### Biaxial strain in the (001) plane needed for the target mean nearest-neighbour distance of YSc2N3 (C2/m)

The task is to find the biaxial strain in the (001) plane giving YSc2N3 (C2/m) a mean nearest-neighbour distance of 2.2915 Å, to within 0.0008 Å. Runs are done with PBE in Quantum ESPRESSO 7.5. Only the settings 0, +0.5, +1 and +1.5 % are available for runs.

Run 1 at 0 % gives 2.2864 Å.
So far the result is too low, and stretching a crystal usually moves its atoms apart. The search therefore moves to +0.5 %, giving 2.2918 Å.
That lies within tolerance of the target of 2.2915 Å. The search ends after two runs.